## Selecting a crystal from films that contain gallium by its ionisation energy

I search 15 films that contain gallium for an ionisation energy of 5.04 eV, within 0.06 eV, calculating each candidate in turn with PBEsol in Quantum ESPRESSO. For each candidate, the band gap from earlier calculations is:

<table>
<tr><th>candidate</th><th>crystal structure</th><th>film</th><th>band gap (eV)</th></tr>
<tr><td>GaN(001)</td><td>–</td><td>8 Å, Ga at the surface</td><td>0.314</td></tr>
<tr><td>NbGaO4(100)</td><td>C2/m</td><td>17.9 Å</td><td>3.350</td></tr>
<tr><td>Al4GaP5(100)</td><td>I-4</td><td>8.6 Å</td><td>0.641</td></tr>
<tr><td>AlGaInN3(11-20)</td><td>P3m1</td><td>8.1 Å</td><td>0.960</td></tr>
<tr><td>GaIn4P5(100)</td><td>Imm2</td><td>8.2 Å</td><td>1.227</td></tr>
<tr><td>AlGa4AsP4(11-20)</td><td>R3m</td><td>3.9 Å</td><td>1.781</td></tr>
<tr><td>GaInAsP(010)</td><td>Pm</td><td>6.1 Å</td><td>0.596</td></tr>
<tr><td>Ga3In2As4P(11-20)</td><td>R3m</td><td>4.1 Å</td><td>1.574</td></tr>
<tr><td>Ga4InP5(010)</td><td>Cm</td><td>3.9 Å</td><td>1.767</td></tr>
<tr><td>Ga2In2As3P(010)</td><td>Cm</td><td>6.2 Å</td><td>0.316</td></tr>
<tr><td>Al2GaInP4(11-20)</td><td>P3m1</td><td>5.9 Å</td><td>1.109</td></tr>
<tr><td>Al2GaN3(11-20)</td><td>P3m1</td><td>6.2 Å</td><td>2.170</td></tr>
<tr><td>GaAuO3(010)</td><td>Cc</td><td>12.5 Å</td><td>1.362</td></tr>
<tr><td>Ga2AsP(11-20)</td><td>P3m1</td><td>9.8 Å</td><td>1.325</td></tr>
<tr><td>Ga3InSbAs3(010)</td><td>Cm</td><td>6.3 Å</td><td>0.164</td></tr>
</table>

The choice follows what earlier results show for films that contain gallium, namely that the ionisation energy tends to rise with the band gap.

I start with GaInAsP(010), which gives 5.22 eV. The result is above the target. Next is Ga2In2As3P(010), with a smaller band gap of 0.316 eV, which gives 5.06 eV. With this crystal the search is complete after two runs.